**Reaching a chosen mean nearest-neighbour distance in LiZn (Fd-3m) by adjusting the thickness of a film with (111) faces**

Using GPAW at the PBE level, we search for the thickness of a film with (111) faces that brings the mean nearest-neighbour distance of LiZn (Fd-3m) to 2.628 Å within 0.003 Å. Runs are available at 3.6, 7.1, 10.7 and 14.2 Å and at no intermediate values.

Starting from 7.1 Å, the result is 2.577 Å.

The value falls short of the target. Since a single run gives no direction, we try 14.2 Å next, obtaining 2.629 Å.

Since this matches the target of 2.628 Å within the tolerance, no further runs are needed.